### Density of ZrO2 (P4_2/nmc) as a function of biaxial strain in the (001) plane

Sought here is the biaxial strain in the (001) plane at which ZrO2 (P4_2/nmc) attains a density of 6.27 g/cm³, within 0.01 g/cm³, as calculated with PBEsol in SIESTA 5.4.2. At present, runs can be set up at -2.4, -1.6, -0.8 and 0 % only.

With the first setting, 0 %, the value is 6.12 g/cm³. So far the value is too low. Since stretching a crystal usually lowers its density, the next setting lies on the side that corrects this, and -0.8 % gives 6.20 g/cm³. According to a straight line through the last two runs, about -1.50 % should meet the target. The run at -1.6 %, the closest setting, gives 6.27 g/cm³. The target of 6.27 g/cm³ is met within the tolerance, and no further runs are needed.